The density of Ru3Mo (P-6m2) versus the strain along [11-20] under uniaxial stress, and where it meets the target

To find the strain along [11-20] under uniaxial stress at which the density of Ru3Mo (P-6m2) comes to 11.55 g/cm³ (within 0.01 g/cm³), I ran PET-OMat-S calculations in UPET. Runs were only possible at -1.5, 0, +1.5 and +3 %, so the answer is limited to those points.

The first run, at 0 %, gives 11.62 g/cm³.

The value so far is too high. Since stretching a crystal usually lowers its density, the next setting to try is +3 %, which gave 11.48 g/cm³.

Linearly, the last two runs point to about +1.5 %. I used +1.5 %, the nearest setting, and got 11.55 g/cm³.

That matches 11.55 g/cm³ within tolerance, so the search is done.